Which of 11 crystals that contain indium has a longitudinal speed of sound of 4.16 km/s, within 0.05 km/s? The longitudinal speed of sound is calculated with SG4 in VASP, one candidate at a time.

Candidates, with their mean atomic mass as already known:

```
candidate     structure  mean atomic mass (u)
InCdAsTe            R3m                   107
InAs        zinc blende                    95
In2SbAs          Pmn2_1                   107
Ga3InSb4          P-43m                   101
Ga2In5N7            R3m                    58
In4GeSb2Te        I-42m                   113
Ga2In5As7           R3m                    88
AlIn3O4            Amm2                    54
InCu2BSe4           I-4                    71
In2SbAs            Pmm2                   107
InSb        zinc blende                   118
```

The choice of the next candidate follows a trend from earlier results for crystals that contain indium: where the mean atomic mass is higher, the longitudinal speed of sound is mostly lower.

1. The calculation for InCu2BSe4 comes first and yields 4.48 km/s.
2. Above target, so the next candidate is Ga2In5As7, with a higher mean atomic mass of 88 u. It gives 4.15 km/s.

This crystal is the one sought, and the search stops after two runs.